# Matching a set longitudinal speed of sound among crystals that contain silicon

This search goes through 15 crystals that contain silicon, one at a time, until one shows a longitudinal speed of sound of 6.52 km/s within 0.10 km/s. Method: r2SCAN in VASP. Each candidate and its mean nearest-neighbour distance, computed earlier:

```
candidate          structure  mean nearest-neighbour distance (Å)
Ga4SiGeSe2               I-4                                2.434
ZrSiSe4             I4_1/amd                                2.353
SiO2                    C2/m                                1.769
Si4GeSn3               P-43m                                2.505
MnSi               CsCl type                                2.396
CoSi                   P2_13                                2.294
Si4Ge3Sn               P-43m                                2.440
Si3Ge                   P3m1                                2.371
Si7Sn                   Amm2                                2.381
Mg2SiPbP4                I-4                                2.370
Si7Ge                   Amm2                                2.359
SnSiO3      cubic perovskite                                1.991
Si5Ge2Sn                Amm2                                2.400
Cu2HgSiSe4             I-42m                                2.382
Si5Sn3                  Amm2                                2.474
```

Guide for the choice: in earlier results for crystals that contain silicon, mean nearest-neighbour distance and longitudinal speed of sound mostly move in opposite directions, a larger mean nearest-neighbour distance with a lower longitudinal speed of sound. The first candidate is Si4Ge3Sn. Its longitudinal speed of sound comes out as 6.10 km/s. That is below the target, so the next candidate should have a smaller mean nearest-neighbour distance: MnSi, whose mean nearest-neighbour distance is 2.396 Å. It gives 8.12 km/s. That is too high, so the next candidate should have a larger mean nearest-neighbour distance: Ga4SiGeSe2, with 2.434 Å, which gives 4.82 km/s. Since the value is too low, Si5Ge2Sn is tried next for its smaller mean nearest-neighbour distance of 2.400 Å. It gives 6.47 km/s. Found after four runs: this crystal is within the tolerance of the target value.